Finding the biaxial strain in the (0001) plane that gives CoPtO2 (R-3m) a chosen volume per atom

The biaxial strain in the (0001) plane is adjusted until the volume per atom of CoPtO2 (R-3m) lies within 0.020 Å³ of 9.949 Å³. Each run uses PET-MAD-S 1.6 as implemented in UPET. The search is restricted to -2.25, -1.5, -0.75 and 0 %, since runs are possible at these settings alone.

A first calculation is made at -0.75 %. It yields 10.064 Å³. It is known that stretching a crystal usually gives it more volume. With the current value too high, this fixes the side on which the next setting lies. The run at -2.25 % gave 9.826 Å³. A straight line through the last two runs reaches the target at about -1.47 %. The nearest available setting is -1.5 %, which gives 9.943 Å³. This result lies within the tolerance, so the search ends here.